Question: at which biaxial strain in the (001) plane does the band gap of Li6HS2I (C2) reach 3.62 eV, within 0.01 eV? We answer it with calculations using r2SCAN+D4 in VASP 6.6.1. The crystal structures were relaxed beforehand with PBEsol, a different method from the one used here. The available settings are -3, -1.5, 0, +1.5 and +3 %. There are no runs at any other setting.

The first calculation, at 0 %, yields 3.58 eV. Too low, and one run alone gives no direction. At -3 % the result is 3.54 eV. Draw a straight line through the last two points: it hits the target near +3.0 %. We take +3 %, the closest setting, and get 3.66 eV. A straight line through the last two runs reaches the target at about +1.0 %. The nearest available setting is +1.5 %, which gives 3.62 eV. Inside the tolerance. The search finishes after four runs.